The search determines the biaxial strain in the (001) plane at which the maximum zone-centre phonon frequency without LO shift of In2CoNi (P4/mmm) reaches 173.28 cm⁻¹ to within 0.70 cm⁻¹, using MACE-MPA-0 calculations in MACE. Values exist only at -2.4, -1.6, -0.8 and 0 %, with no intermediate settings.

The search starts at 0 %, with 168.64 cm⁻¹.

Since the result at the extreme setting was already too low, the search continues on the one remaining side with -1.6 %, which gives 177.38 cm⁻¹.

A linear estimate places the target at about -0.85 %. The run at the nearest setting, -0.8 %, yields 172.94 cm⁻¹.

As this lies within the tolerance, no further runs are needed. The search took three runs.